# Adjustment of strain along [001] under uniaxial stress to reach a specified uniaxial stress for MgO (rock salt)

This search addresses the strain along [001] under uniaxial stress at which MgO (rock salt) attains a uniaxial stress of -5.294 GPa (tolerance 0.500 GPa), using Quantum ESPRESSO at the PBEsol level. The search was confined to the discrete settings -2, -1, +1 and +2 %.

An initial run at +2 % yields 4.413 GPa. The current value was too high. Given that more stretching needs more tensile stress, a run at +1 % was carried out, and 2.343 GPa was found. From a straight line through the two most recent results, the target is expected at about -2.7 %. At -2 %, the nearest available setting, -5.622 GPa is obtained. The result falls within the tolerance, and the search was terminated at this point.

All runs described above are listed in the table below in the order in which they were performed.

| strain (%) | uniaxial stress (GPa) |
|---|---|
| 2 | 4.413 |
| 1 | 2.343 |
| -2 | -5.622 |